Which of 13 crystals of space group P-4m2 has a net spin moment per atom of 1.22 μB within 0.05 μB? Candidates calculated in turn with PBEsol using GPAW. Relaxation was done separately, with PBE.

Earlier calculations give the following density of states near the Fermi level for the candidates.

```
candidate   DOS within 0.2 eV of the Fermi level (states/eV per atom)
RbScFeN2                                                          0.7
MnCoNi3Pd3                                                        1.1
MnCoCu3Pd3                                                        1.1
Mn2Co3Ni3                                                         1.4
Fe2Pd3Pt3                                                         1.0
Fe2Co3Pt3                                                         0.8
Fe3Co3Pt2                                                         1.0
VGeSnC                                                            0.6
TiTaO4                                                            0.7
Fe3Pd3Pt2                                                         0.9
Fe2Ni3Pt3                                                         0.8
ZnCuO2                                                            0.7
Ca2FeMoBi4                                                        0.7
```

Previous results for crystals of space group P-4m2: higher density of states near the Fermi level, mostly larger net spin moment per atom. Used to order the candidates. First candidate: RbScFeN2. Net spin moment per atom: 0.45 μB. Below target, so higher density of states near the Fermi level next: Fe2Pd3Pt3, density of states near the Fermi level 1.0 states/eV per atom, gives 1.08 μB. To bring the result up, MnCoNi3Pd3 is calculated next, with a higher density of states near the Fermi level of 1.1 states/eV per atom. It gives 1.10 μB. This is too low, so the next candidate has a higher density of states near the Fermi level: Mn2Co3Ni3, with 1.4 states/eV per atom. It gives 1.18 μB. Accepted as the crystal looked for. Total: four runs.